Which thickness of a film with (100) faces gives NbW8 (I4/mmm) a work function of 4.350 eV, within 0.003 eV? To find out, we calculate the work function with HSE12 in the unnamed code at several settings. We did not relax the structures with the same method: that step had already been done with r2SCAN. The choice is restricted to 4.8, 9.5, 14.3 and 19 Å, since these are the only settings at which a run can be made.

At 4.8 Å, the starting point, the result is 3.750 eV. An extreme setting was used first, and it produced a value below what we want. The search can only go one way from there. The next run, with 9.5 Å, gives 4.340 eV. Right direction, not far enough. At 19 Å, one step further, the result is 4.359 eV. Since 9.5 Å and 19 Å bracket the target, the next run is at 14.3 Å, between the two. The result is 4.351 eV. The search is finished, since this value is close enough to 4.350 eV. It took four runs.

To keep track of the procedure, the table below shows every run in turn, from the first to the last.

```
thickness (Å)	work function (eV)
4.8	3.750
9.5	4.340
19	4.359
14.3	4.351
```